Which of 12 crystals of space group R3m has a minimum optical phonon frequency of 73.87 cm⁻¹, within 4.00 cm⁻¹? Candidates were calculated one after another with PET-MAD-S 1.6 in UPET 0.3.1.

Each candidate's mean atomic mass, known in advance, appears in the table below.

| candidate | mean atomic mass (u) |
|---|---|
| Si7C3 | 23.26 |
| Hf2Si3C5 | 50.13 |
| AlGa4As5 | 68.05 |
| AlIn4As2P3 | 72.90 |
| ZnGeN2 | 41.51 |
| GaBSbAs | 69.30 |
| Ga2In2SbAs3 | 89.45 |
| Sr2AgPt | 119.55 |
| AlB4As5 | 44.48 |
| ZnRuP2 | 57.10 |
| B4P3N | 18.77 |
| Al3Ga4P7 | 41.19 |

In earlier results for crystals of space group R3m, those with a higher mean atomic mass were mostly found to have a lower minimum optical phonon frequency, and the candidates were selected accordingly.

With ZnGeN2 as the first candidate, the minimum optical phonon frequency is 132.51 cm⁻¹.

With the value above the target, we turned to GaBSbAs, whose mean atomic mass is higher at 69.30 u, giving 76.13 cm⁻¹.

GaBSbAs meets the target with 76.13 cm⁻¹, after two runs.